## Locating a prescribed maximum atomic spin moment within crystals that contain zinc

There are 10 crystals that contain zinc to choose from. We look for one with a maximum atomic spin moment of 0.638 μB, within 0.100 μB, calculating one candidate at a time with PBEsol in VASP 6.6.1. The mean nearest-neighbour distance of each candidate has been calculated before. The table that follows reports these results.

| candidate | mean nearest-neighbour distance (Å) |
|---|---|
| MnZn2Ge2 (Imm2) | 2.4640 |
| MnZnTe2 (Pmmm) | 2.8178 |
| ZnAl4CuO8 (F-43m) | 1.9198 |
| Zn4CuO5 (I-4m2) | 1.9652 |
| ZnFe2Ni (P4/mmm) | 2.4827 |
| ZnCoS2 (Cm) | 2.2201 |
| LiMgMn3ZnO8 (R3m) | 1.9162 |
| MgV2ZnO6 (Amm2) | 1.8189 |
| PrZnPO (R-3m) | 2.3543 |
| ZnCr2Se4 (spinel) | 2.4581 |

Among crystals that contain zinc, a larger mean nearest-neighbour distance has mostly gone with a larger maximum atomic spin moment in earlier results. The search uses this to choose among the candidates. A first calculation for ZnFe2Ni gives a maximum atomic spin moment of 2.412 μB. This is too high, so a crystal with a smaller mean nearest-neighbour distance comes next. It is Zn4CuO5, with a mean nearest-neighbour distance of 1.9652 Å, and it gives 0.558 μB. This value is close enough to the target of 0.638 μB. The search among the crystals ends here.